The question here is at which biaxial strain in the (001) plane the density of LuN (rock salt) reaches 12.264 g/cm³, within 0.020 g/cm³. We answer it with PBEsol calculations in VASP 6.6.1. Runs can be done at -0.8, 0, +0.8 and +1.6 %, but not at any setting in between or beyond.

The first run, at 0 %, gives 12.102 g/cm³. The value we have is too low, and we know that stretching a crystal usually lowers its density. That points us to -0.8 %. This run gives 12.257 g/cm³. That falls close enough to 12.264 g/cm³, and the search is done.